Among 10 cadmium-doped crystals, we seek one with a maximum gap near the Fermi level of 3.71 eV, allowing a deviation of 0.20 eV. Each candidate is calculated separately with r2SCAN, using the unnamed code.

The table below shows the distance to the site's neighbours of every candidate, as known from earlier calculations.

```
candidate    crystal structure                                                              defect  mean distance to neighbours (Å)
Ca2SnO4                   Pbam                                          Cd-doped, cell of 28 atoms                             2.22
GaAgSe2                  I-42d                                          Cd-doped, cell of 40 atoms                             2.62
MgMnCr4Se8               F-43m                                          Cd-doped, cell of 28 atoms                             2.75
In4CuAg3Te8                P-4                                          Cd-doped, cell of 32 atoms                             2.83
MgAl2O4                   Cmcm                                          Cd-doped, cell of 70 atoms                             2.15
ZrO2                  P4_2/nmc                                          Cd-doped, cell of 48 atoms                             2.19
ZnO                  rock salt                                          Cd-doped, cell of 32 atoms                             2.26
InSe                         –                                   Cd-doped, sheet, cell of 32 atoms                             2.73
ScTlS2                P6_3/mmc  Cd-doped, +1% biaxial strain in the (0001) plane, cell of 32 atoms                             2.68
RbAu                 CsCl type                                          Cd-doped, cell of 32 atoms                             3.71
```

For cadmium-doped crystals, earlier results show that the distance to the site's neighbours and the maximum gap near the Fermi level mostly move in opposite directions, with a larger distance to the site's neighbours usually meaning a smaller maximum gap near the Fermi level. This pattern guided which candidates were tried. The first candidate is Cd-doped In4CuAg3Te8, which gives 0.54 eV. That result is too low, so the next candidate is a crystal with a smaller distance to the site's neighbours: Cd-doped MgAl2O4, whose distance to the site's neighbours is 2.15 Å. It gives 5.32 eV. A straight line through the last two results puts the target at a distance to the site's neighbours of about 2.38 Å. Of the candidates left, Cd-doped ZnO comes closest, with 2.26 Å, and gives 1.19 eV. A linear estimate from the last two results suggests a distance to the site's neighbours of about 2.19 Å. Among the crystals not yet calculated, Cd-doped ZrO2 is the closest, at 2.19 Å, and its result is 4.30 eV. The result is too high. A crystal with a larger distance to the site's neighbours is chosen next, namely Cd-doped Ca2SnO4, with 2.22 Å, and the calculation gives 2.49 eV. The search therefore closed without finding a suitable crystal. Both the rule that guided it and the values obtained so far suggest a distance to the site's neighbours between 2.19 Å and 2.22 Å, yet none of the candidates still untried lies within those bounds. The value for Cd-doped ZrO2, 4.30 eV, was the closest one reached.